Using LDA in CP2K, we look for the share of Cd replaced by Hg that brings the lattice parameter a of CdTe (zinc blende) to 6.4702 Å, within 0.0010 Å. We're limited here, because the only settings available for a run are 0, 25, 50, 75 and 100 %.

The first run is at 100 %, and it comes out at 6.4756 Å.

The first run lay at the limit of the available settings, and its value is too high. Of the settings left, 75 % is taken next. The result is 6.4700 Å. This lands close enough to 6.4702 Å, so we are done after two runs.